Finding the pressure that gives Ru (hcp) the required basal-plane product of resistivity and mean free path

The question is at which pressure the basal-plane product of resistivity and mean free path of Ru (hcp) reaches 5.086 ×10⁻¹⁶ Ω m², within 0.006 ×10⁻¹⁶ Ω m². We answer it with PBEsol calculations in the unnamed plane-wave code. Only the settings 0, 2.5, 5, 7.5 and 10 GPa can be used here, so any value in between has to be judged from these runs.

A first calculation at 10 GPa returns 5.020 ×10⁻¹⁶ Ω m². Starting from an extreme setting, the first result was too low. Settings on that side are exhausted by definition, so we move inward to 5 GPa. The result there is 5.073 ×10⁻¹⁶ Ω m². We moved toward the target but did not reach it, so we continue to 0 GPa. The result is 5.130 ×10⁻¹⁶ Ω m². Between 0 GPa and 5 GPa the value crosses the target, so we run at 2.5 GPa and get 5.105 ×10⁻¹⁶ Ω m². Between the neighbouring settings 2.5 GPa and 5 GPa the result passes through the target of 5.086 ×10⁻¹⁶ Ω m², but neither setting lands inside the tolerance. The best available is 5 GPa, giving 5.073 ×10⁻¹⁶ Ω m². A straight-line estimate places the crossing near 4.0 GPa.